## Picking a crystal by its minimum optical phonon frequency among crystals with the fluorite structure

Out of 9 crystals with the fluorite structure, we want the one with a minimum optical phonon frequency of 162.3 cm⁻¹, give or take 3.0 cm⁻¹. Each candidate gets its own PBE run in the unnamed plane-wave code. We already know the volume per atom of each candidate from earlier calculations. Here they are.

| candidate | volume per atom (Å³) |
|---|---|
| BaF2 | 20.3 |
| MgF2 | 10.4 |
| SrCl2 | 29.1 |
| CaF2 | 13.9 |
| SrF2 | 16.7 |
| ZrO2 | 11.2 |
| TiH2 | 7.2 |
| HfO2 | 11.0 |
| HgF2 | 15.0 |

In crystals with the fluorite structure, earlier results link the two the other way round. A larger volume per atom mostly means a lower minimum optical phonon frequency. We let that steer the choice.

We start with SrF2. Its minimum optical phonon frequency comes out at 194.9 cm⁻¹. The value is too high, so we move to a larger volume per atom. We take BaF2 (20.3 Å³) and get 163.8 cm⁻¹. That is close enough to 162.3 cm⁻¹. We are done after two runs.